Search over biaxial strain in the (001) plane for a target mean nearest-neighbour distance in MgZr2O5 (Cmcm)

At which biaxial strain in the (001) plane does the mean nearest-neighbour distance of MgZr2O5 (Cmcm) come to 2.045 Å, within 0.001 Å? This is determined by calculations with rigid-ion Morse in LAMMPS 22 Jul 2025. Runs can only be made at the following settings: -1.5, -0.75, 0, +0.75 and +1.5 %.

The initial calculation is made at 0 % and returns 2.039 Å. The result so far is too low, and stretching a crystal usually moves its atoms apart. On that basis the search continues with +1.5 %, which returns 2.053 Å.

A straight line through the two latest points meets the target near +0.64 %, so +0.75 % is chosen. Result: 2.046 Å. This is within tolerance of the target, and the search ends.